Goal: a band gap of 0.17 eV, with a tolerance of 0.02 eV. Candidates: 10 crystals that contain indium. Method: LDA in VASP, one crystal per run.

Each candidate comes with a known mean atomic mass, as follows:

```
candidate          mean atomic mass (u)
Ga2InBN4 (P3m1)                   40.14
AlIn5As6 (P3m1)                   87.55
In2CdGeO6 (P-6m2)                 51.07
YSc2In2N5 (I4mm)                  47.85
In3Ge (Fm-3m)                    104.27
GaIn5As5P (Pm)                    87.45
InBSbP (P3m1)                     69.59
Ga5InAs3P3 (P3m1)                 65.09
InSbSe3 (R3m)                     94.70
InAgS (Cmme)                      84.92
```

The choice rests on earlier results for crystals that contain indium. There, the band gap is mostly smaller where the mean atomic mass is higher.

A first run on YSc2In2N5 returns a band gap of 0.46 eV. Too high. A crystal with a higher mean atomic mass comes next: Ga5InAs3P3, at 65.09 u. It gives 0.20 eV. Joining the last two results by a straight line points to a mean atomic mass of roughly 67.08 u. InBSbP lies nearest with 69.59 u and yields 0.18 eV. The search ends here, after three runs. This crystal is the one sought.